Calculations with PBE in VASP were used to establish the pressure at which AlIn2Cu3O6 (C2/m) attained a minimum direct gap of 1.461 eV, with a tolerance of 0.020 eV. The grid of settings comprised 0, 3, 6 and 12 GPa only.

A first calculation was made at 0 GPa and gave 1.136 eV. Since the result from the extreme setting used first was too low, all remaining candidates lay on one side of it. The run with 6 GPa followed and yielded 1.316 eV. A linear estimate from the last two runs placed the target near 10.8 GPa, so the next run was made at 12 GPa, the closest available setting. It gave 1.463 eV. This lay close enough to the target of 1.461 eV, and the search stopped after three runs.